Which of 12 crystals of space group R-3m has a bulk modulus of 86.81 GPa (tolerance 6.00 GPa)? Candidates are evaluated sequentially with MACE-MPA-0 in MACE. The volume per atom of the candidates, known from previous calculations, is listed below.

| candidate | volume per atom (Å³) |
|---|---|
| Hf2V2WC5 | 10.59 |
| Co3PtGeS2 | 14.17 |
| Zr5P3C2 | 15.97 |
| LiAg3O2 | 17.17 |
| YSc4N5 | 12.19 |
| GaAlN2 | 9.10 |
| Zn2GaIn3O8 | 12.62 |
| In2TeS | 27.15 |
| Mg2ZnAg3 | 18.92 |
| ZnNiSe2 | 17.57 |
| InFeCo4NiSb | 13.04 |
| Mg2SeS | 19.24 |

Candidates are ordered using a trend found earlier for crystals of space group R-3m, in which a larger volume per atom mostly goes with a lower bulk modulus. The first calculation, for Mg2ZnAg3, yields 69.32 GPa. The last value lies below the target. Moving to a smaller volume per atom, ZnNiSe2 (17.57 Å³) is calculated, and 84.52 GPa is obtained. As this result lies within tolerance of the target value, this crystal is the one sought.